### Strain along [010] under uniaxial stress required for a target volume per atom in HfSnS3 (Pnma)

The target is a volume per atom of 22.767 Å³ for HfSnS3 (Pnma), within 0.020 Å³, and the setting to be found is the strain along [010] under uniaxial stress. All runs use PBEsol in GPAW. Only the settings -3, -2, -1 and 0 % can be used for the calculations.

The first run, at 0 %, gives 22.890 Å³. The value so far is too high. Since stretching a crystal usually gives it more volume, the next run moves to −2 %, which gives 22.688 Å³. From the last two runs, a linear estimate places the target near −1.2 %. The run at −1 %, the nearest available setting, gives 22.779 Å³. That result is close enough to 22.767 Å³, and the search stops.